The task is to find which of 14 crystals that contain zinc has a volume per atom of 26.5 Å³, within 0.7 Å³. We calculate the volume per atom one candidate at a time with PBE in VASP.

Below, the table shows the mean atomic mass already available for all candidates.

| candidate | structure | mean atomic mass (u) |
|---|---|---|
| Zn2Be2TeSe3 | Pmm2 | 64 |
| Zn3Cd2TeS4 | R3m | 68 |
| Mg3Zn2Be3S8 | C2/m | 30 |
| Zn2Cd3HgSe6 | Cm | 95 |
| ZnGaHgSb2 | P2/m | 116 |
| MgZn4CdO6 | R3 | 41 |
| ZnNi2O4 | spinel | 35 |
| ZnCdSn3Se5 | Cm | 93 |
| Hf2Zn3Ni | P6_3/mmc | 102 |
| Li4Zn4As3P | P-43m | 45 |
| Na2ZnHgAs2 | P-4m2 | 77 |
| ZnCd3Se4 | Pmm2 | 90 |
| Mg3Zn2Cd3O8 | Pmm2 | 42 |
| Zr6ZnNi | Pm-3 | 84 |

Within crystals that contain zinc, a higher mean atomic mass mostly means a larger volume per atom, as earlier results show. This trend steers the selection. We start with Zn3Cd2TeS4, which gives 24.2 Å³. Below target. Next comes Na2ZnHgAs2, with a higher mean atomic mass (77 u), and the result is 22.9 Å³. Against expectation, Na2ZnHgAs2 shifts the result away from the target. We conclude that mean atomic mass alone does not control it and continue. To raise the value, we pick a crystal with a higher mean atomic mass, ZnCdSn3Se5 at 93 u. It gives 26.1 Å³. That result matches the target within the tolerance, and this crystal is the one the search looks for.